Volume per atom among crystals that contain molybdenum

Among 14 crystals that contain molybdenum, one with a volume per atom of 15.7 Å³, within 0.2 Å³, was sought. Candidates were calculated one after another with PET-OMat-S, using UPET. Below, the already known mean atomic mass is listed for every candidate.

| candidate | structure | mean atomic mass (u) |
|---|---|---|
| Ti2VMo2N5 | I4mm | 40.9 |
| MoSi | WC type | 62.0 |
| Ta2Co9Mo | R-3m | 82.4 |
| MnCoNi4Pt2Mo8 | I4/mmm | 94.2 |
| RuMoSi | half-Heusler | 75.0 |
| VMo2N3 | P-6 | 47.5 |
| MoGe | P2_13 | 84.3 |
| MoN | rock salt | 55.0 |
| CrW2MoN4 | Cm | 71.5 |
| MoTe2O9 | Cmmm | 41.3 |
| MoSiC2 | P3m1 | 37.0 |
| AlWMo | I4mm | 102.3 |
| NaMoO3 | R-3c | 33.4 |
| NbMoSi2Ge2 | F222 | 65.0 |

For crystals that contain molybdenum, earlier results indicated that the volume per atom was mostly larger where the mean atomic mass was higher. This rule guided the search. The first candidate was MoN, whose volume per atom came out as 10.2 Å³. The value lay below the target, so AlWMo, with a higher mean atomic mass (102.3 u), followed. It gave 15.7 Å³. The search ended here, since this was the crystal that had been sought.